We searched 12 crystals that contain aluminium for one with an elastic constant C12 of 88.16 GPa (within 2.00 GPa). Candidates were calculated one after another with PBEsol in VASP. From earlier calculations we had the following values of formation energy for the candidates.

```
candidate,structure,formation energy (eV/atom)
Al2AgAsSe2,I-4m2,-0.50
LuAl3,Cu3Au type,-0.44
AlGaAg2S4,I-42m,-0.61
Al2InSbP2,I-4m2,-0.25
Mg2AlAgS4,I-42m,-1.10
Al3NiPtRh,P4mm,-0.90
Mg2AlCuS4,I-42m,-1.11
ZnAlPS,R3m,-0.70
Al2Ga2Sb3As,P-4m2,-0.14
Al2GaIn2As5,R3m,-0.29
LiAlO2,R-3m,-2.83
Zn2AlAgTe4,I-42m,-0.34
```

Earlier results for crystals that contain aluminium showed that those with a higher formation energy mostly have a lower elastic constant C12. This guided the choice of candidates.

For Al2InSbP2, the first candidate, the result was 28.97 GPa.

Too low. The next candidate, Mg2AlCuS4, had a lower formation energy of -1.11 eV/atom and came out at 62.10 GPa.

The value was below the target. We moved to a lower formation energy and took LiAlO2 (-2.83 eV/atom), which gave 88.65 GPa.

This crystal met 88.16 GPa, which ended the search after three runs.